For ZrPtTe2Se2 (single layer), I searched for the biaxial strain in its plane that gives a mean nearest-neighbour distance of 2.635 Å, within 0.001 Å. The runs used r2SCAN in VASP 6.6.1. At the moment the only settings I can compute are -1.5, 0, +1.5 and +3 %.

Starting at −1.5 %, I got 2.614 Å. The current value is too low. The relevant fact here is that stretching a crystal usually moves its atoms apart. Following it, the next setting is 0 %. That run gives 2.620 Å.

Drawing a straight line through the last two points puts the target near +3.7 %. The nearest setting I can use is +3 %. It gives 2.635 Å. That result meets the target within the tolerance. No further runs are needed.